The task: find one of 10 crystals that contain selenium whose density is 5.92 g/cm³, within 0.10 g/cm³. We calculate candidates one by one with PBEsol in GPAW. The table gives the known mean atomic mass of each candidate.

| candidate | structure | mean atomic mass (u) |
|---|---|---|
| WSeS | P-3m1 | 98 |
| CdSe | zinc blende | 96 |
| TiSeS | P3m1 | 53 |
| HgSe | zinc blende | 140 |
| MgSe | zinc blende | 52 |
| MoSeS | P-3m1 | 69 |
| TiTeSe | P3m1 | 85 |
| SnSeS | P3m1 | 77 |
| TiSe2 | CdI2 type | 69 |
| TaSeS | P3m1 | 97 |

Earlier data on crystals that contain selenium show a trend. Those with a higher mean atomic mass mostly also have a higher density. We let this trend guide the search. We start with TaSeS. The result is 8.11 g/cm³. We need a lower value, so we move to a lower mean atomic mass. MoSeS has 69 u and gives 5.86 g/cm³. This crystal meets the target. No further calculation is needed.